# Finding the strain along [010] under uniaxial stress that gives Cu3Sn (Pmmn) the wanted volume per atom

The question is simple to state: what strain along [010] under uniaxial stress gives Cu3Sn (Pmmn) a volume per atom of 13.95 Å³, to within 0.01 Å³? Calculations with PBEsol in VASP 6.6.1 provide the answer. The settings at which I am able to carry out runs are -2.4, -1.2, 0, +1.2 and +2.4 %.

My first run is at 0 %. The result is 13.85 Å³. My result is too low at this point. Since stretching a crystal usually gives it more volume, the next setting should be +1.2 %. It gives 13.90 Å³. The linear estimate from the last two runs puts the target at about +2.4 %. The nearest setting I can use is +2.4 %, and there I get 13.95 Å³. With this I have reached 13.95 Å³ within the tolerance, after three runs in all.